**Adjustment of strain along [100] under uniaxial stress to meet a uniaxial stress specification for VSn3S8 (P2/m)**

The task is to locate the strain along [100] under uniaxial stress at which VSn3S8 (P2/m) reaches a uniaxial stress of 1.8 GPa, with a tolerance of 0.2 GPa. Calculations were done with PBE+D3(BJ) in VASP. Only the following settings can be checked: -1.5, -0.75, +0.75 and +1.5 %.

A first calculation at +0.75 % returns 0.9 GPa. Current result: too low. It is known that more stretching needs more tensile stress. That points to +1.5 %, which gives 1.7 GPa. This lies within tolerance of the target of 1.8 GPa, and the search ends after two runs.